The question was which of 10 crystals that contain hafnium had a width of the top valence band of 0.72 eV, within 0.06 eV. We calculated the width of the top valence band one candidate at a time, with PBEsol in the unnamed plane-wave code.

Earlier calculations had already given us the shortest interatomic distance of all the candidates. They are listed here.

```
candidate,structure,shortest distance (Å)
HfS2,CdI2 type,2.516
HfO2,Pca2_1,2.030
HfO2,fluorite,2.184
SrHfO3,Imma,2.074
SrHfO3,I4/mcm,2.068
HfO2,CdI2 type,2.089
HfO2,P2_1/c,2.039
HfO2,P4_2/nmc,2.063
HfTiO4,P2_12_12,1.889
SrHfO3,cubic perovskite,2.053
```

For crystals that contain hafnium, earlier results suggested that when the shortest interatomic distance was larger, the width of the top valence band was mostly larger too. That steered the choice.

We started with HfO2 (CdI2 type), which gave 1.05 eV.

It was too high, so we went for a crystal with a smaller shortest interatomic distance. That was HfO2 (Pca2_1), at 2.030 Å, and it came out at 0.83 eV.

That was too high, so the next crystal had a smaller shortest interatomic distance. It was HfTiO4, with 1.889 Å, and it gave 0.72 eV.

So HfTiO4 met the target, at 0.72 eV.